From 11 crystals of space group I-4m2, a crystal with a minimum direct gap of 2.4 eV, within 0.1 eV, is to be found. Candidates are calculated singly with GFN1-xTB in tblite 0.8.0. Earlier calculations give the following values of volume per atom for the candidates.

| candidate | volume per atom (Å³) |
|---|---|
| Si4Ge5Sn | 24.0 |
| Si6GeC7 | 11.4 |
| Si9Sn | 22.8 |
| Si5Ge | 22.3 |
| B7As2N5 | 7.9 |
| ZrSi6C7 | 12.0 |
| Si4Ge5Pb | 24.7 |
| Si2Ge | 22.7 |
| B7PN6 | 6.7 |
| Si6PbC7 | 12.0 |
| Si2C3 | 10.0 |

Among crystals of space group I-4m2, a larger volume per atom has mostly been found together with a smaller minimum direct gap in earlier calculations, and the search is guided accordingly.

The search starts with Si4Ge5Sn, for which 0.3 eV is obtained. The result is too low. Si6GeC7, whose volume per atom is smaller at 11.4 Å³, follows and gives 2.1 eV. A linear estimate from the last two results places the target near a volume per atom of 9.3 Å³. The closest remaining candidate, Si2C3 at 10.0 Å³, yields 2.3 eV. The search ends with Si2C3, whose value of 2.3 eV meets the target of 2.4 eV after three runs.